### Finding the share of Si replaced by Sn at which Si3GeO8 (P2/m) reaches a target lattice parameter b

I looked for the share of Si replaced by Sn that brings the lattice parameter b of Si3GeO8 (P2/m) to 3.031 Å, within 0.020 Å, using SevenNet-l3i5+D3(BJ) in SevenNet and trying one setting after another. Bear in mind that the calculations can be set up at 0, 33.3, 66.7 and 100 % and at no other settings.

At 0 %, the first calculation came out at 2.737 Å.

With the first run at the very end of the range and its value too low, there was just one direction left to go. 66.7 % came next and gave 3.020 Å. Since this lies within the tolerance, the search was complete after two runs.